The search ran over 11 crystals that contain sulfur, looking for a minimum direct gap of 0.867 eV within 0.070 eV. Candidates were calculated one after another with LDA in CP2K. Here is the formation energy for each candidate, as known from earlier calculations.

\begin{tabular}{lrr}
\hline
candidate & structure & formation energy (eV/atom) \\
\hline
Mg3Se2S & P-3m1 & -1.311 \\
CdPbSeS & Pmm2 & -0.383 \\
Cd5Se4S & R3m & -0.554 \\
Sc2Sb2Te3S3 & Cm & -0.855 \\
In2CdS4 & spinel & -0.732 \\
ZnCuAgGeS4 & I-4 & -0.525 \\
Zn3CdSeS3 & P3m1 & -0.784 \\
Al8Se7S & P3m1 & -0.745 \\
ZnCdSeS & Pmm2 & -0.683 \\
GaTlS2 & P3m1 & -0.453 \\
BiSb3Te3S3 & Cm & -0.213 \\
\hline
\end{tabular}

Earlier results for crystals that contain sulfur showed that those with a higher formation energy mostly had a smaller minimum direct gap. We used that to guide the choice.

The search began with Zn3CdSeS3, at 1.242 eV. That was too high, so the next crystal had a higher formation energy. It was ZnCdSeS, with -0.683 eV/atom, and it gave 0.822 eV. So this crystal was the one, and the search ended.